In this section, 14 crystals of space group R3m were searched for one with an effective hole mass of 0.9 mₑ to within 0.1 mₑ. The runs were made one after another with PBEsol in CP2K.

Previous calculations supplied the minimum direct gap of all candidates, which are set out in the following table.

```
candidate    minimum direct gap (eV)
Si4SnC5                        2.266
PbTiO3                         2.100
KPO3                           3.206
Zn5Te4Se                       0.602
KGeAsO                         0.534
GaAlAs2                        0.638
GaAlP2                         1.702
Al8As5P3                       1.978
Al2Ga3As2P3                    1.145
HfTiPb2O6                      2.522
Si3Ge7                         0.362
LiSbS2                         1.402
BaSrHf2O6                      3.595
HfC                            0.596
```

Among crystals of space group R3m, a larger minimum direct gap had mostly gone with a larger effective hole mass in earlier results. The choice of candidates followed this trend. For BaSrHf2O6, the first candidate, the effective hole mass was 1.1 mₑ. This was too high, so a crystal with a smaller minimum direct gap was taken next: KPO3, whose minimum direct gap was 3.206 eV. It gave 2.9 mₑ. For KPO3, the value moved away from the target rather than toward it. This showed that the minimum direct gap did not decide everything, and the search was continued. As the value was above the target, KGeAsO was calculated next, having a smaller minimum direct gap, 0.534 eV. It gave 0.9 mₑ. With this, the crystal in question had been found, and the search concluded.